This search determines the share of Pd replaced by Au that gives Pd (fcc) a density of 12.54 g/cm³ within 0.40 g/cm³. Each run is a PET-OMat-S calculation in UPET 0.3.1. The available settings are limited to 0, 25, 50, 75 and 100 %.

A first run at 0 % yields 11.53 g/cm³.

Starting from an extreme setting gave a value that is too low. That leaves settings on one side only, and the next run, with 25 %, gives 13.46 g/cm³.

Between 0 % and 25 % no further setting is available, and the target of 12.54 g/cm³ falls between their results. Neither is close enough. 25 % comes nearest with 13.46 g/cm³. A linear estimate puts the target at roughly 13 %.